Out of 10 crystals of space group P-4m2 that contain oxygen, which one has a density of 4.16 g/cm³, to within 0.10 g/cm³? I calculated the candidates one by one with PBE in the unnamed code.

As a guide, the mean atomic mass of all candidates is listed here.

```json
[
  {"candidate": "Zn4SO3", "mean atomic mass (u)": 42.7},
  {"candidate": "Cd2TeO", "mean atomic mass (u)": 92.1},
  {"candidate": "Mg3CdSe2O2", "mean atomic mass (u)": 46.9},
  {"candidate": "Cd2SeO", "mean atomic mass (u)": 79.9},
  {"candidate": "HfSnO4", "mean atomic mass (u)": 60.2},
  {"candidate": "GaBi2O3", "mean atomic mass (u)": 89.3},
  {"candidate": "HfTi3O8", "mean atomic mass (u)": 37.5},
  {"candidate": "La2NbO3", "mean atomic mass (u)": 69.8},
  {"candidate": "Cd2SO", "mean atomic mass (u)": 68.2},
  {"candidate": "Ti3SnO8", "mean atomic mass (u)": 32.5}
]
```

Earlier results show that, for crystals of space group P-4m2 that contain oxygen, those with a higher mean atomic mass mostly have a higher density. The choice of candidates follows this. The first candidate, Cd2SO, gives 5.39 g/cm³. This is too high. Going to a lower mean atomic mass leads to Mg3CdSe2O2, at 46.9 u, which gives 4.19 g/cm³. With this result the crystal counts as a match for 4.16 g/cm³, and no further candidates need to be checked.